At what pressure does the volume per atom of Ga3As2P (P3m1) reach 22.699 Å³, within 0.090 Å³? We answer this with GFN1-xTB calculations in tblite 0.8.0. Runs are limited to 0, 2, 4 and 6 GPa, and no intermediate settings are available.

A first calculation is made at 0 GPa and gives 23.507 Å³. Physically, pressure lowers the volume per atom. As the value so far is too high, the next run was made with 4 GPa, which yields 22.124 Å³. Drawing a straight line through the two most recent points gives about 2.3 GPa for the target. The closest setting we can use is 2 GPa, and it yields 22.738 Å³. The deviation from the target is now within the tolerance. In all, three runs were made.